**Which of the boron-doped crystals has the wanted change in volume per atom**

This search runs through 10 boron-doped crystals, one calculation at a time, until one has a change in volume per atom of -3.2 %, within 0.2 %. All calculations use LDA in VASP. Here is the distance to the site's neighbours for each candidate, as found in earlier calculations.

| candidate | crystal structure | defect | mean distance to neighbours (Å) |
|---|---|---|---|
| Ag2F | CdI2 type | B-doped, cell of 27 atoms | 2.2876 |
| TiNb3Al2C2 | P3m1 | B-doped, cell of 32 atoms | 2.1850 |
| Si2GeSn3N8 | Pm | B-doped, cell of 28 atoms | 1.7800 |
| SiGeO4 | P-42_1m | B-doped, cell of 24 atoms | 1.9355 |
| TaNbCN | R3m | B-doped, cell of 28 atoms | 2.1786 |
| Hf2SnC | P6_3/mmc | B-doped, cell of 32 atoms | 2.2835 |
| La2Si3O9 | P6_3/m | B-doped, cell of 28 atoms | 1.4612 |
| SnSiO4 | Pc | B-doped, cell of 24 atoms | 1.4702 |
| Hf3TiSi2C6 | P31m | B-doped, cell of 36 atoms | 2.0329 |
| Zn4Si3GeN8 | P-4 | B-doped, cell of 32 atoms | 1.6247 |

Previous results for boron-doped crystals point to a pattern. Those with a larger distance to the site's neighbours tend to have a larger change in volume per atom, and this pattern steers the search.

The first candidate is B-doped TiNb3Al2C2, whose change in volume per atom comes out at 0.6 %. The result is above the target. Turning to a crystal with a smaller distance to the site's neighbours, we pick B-doped Si2GeSn3N8 (1.7800 Å) and get 0.4 %. The last result lies above the target, which calls for a smaller distance to the site's neighbours. The candidate B-doped La2Si3O9, at 1.4612 Å, yields -3.3 %. That result lies within the tolerance, which makes this crystal the one being sought. The search ends after three runs.